The target is a mean nearest-neighbour distance of 2.5738 Å for ZnTe (wurtzite), with a tolerance of 0.0020 Å. The setting to be varied is the thickness of a film with (11-20) faces. All runs use PET-MAD-S 1.6 in UPET. Only the settings 4.3, 6.4, 8.6 and 10.7 Å can be computed. Values between them are not available.

The first setting is 8.6 Å. It gives 2.5919 Å.

This is too high. One run does not show which way to go. A second run is therefore made at 4.3 Å. It gives 2.5733 Å. This is within the tolerance. No further run is needed.